The task here is to find the biaxial strain in its plane at which the ionisation energy of SnSe (single layer) comes to 4.620 eV, within 0.030 eV. We answer it by calculation with PBEsol in VASP 6.6.1. Calculations are available only at the following settings: 0, +1.5, +3 and +4.5 %.

Starting at +4.5 %, we find 4.823 eV. The first run used a setting at one end of the available range, and its value came out too high. Only the settings on one side of it therefore remain, and the next is +1.5 %, which gives 4.427 eV. A straight line through the last two runs reaches the target at about +3.0 %. The nearest setting available is +3 %, which gives 4.622 eV. This is close enough to the target, and no further run is needed.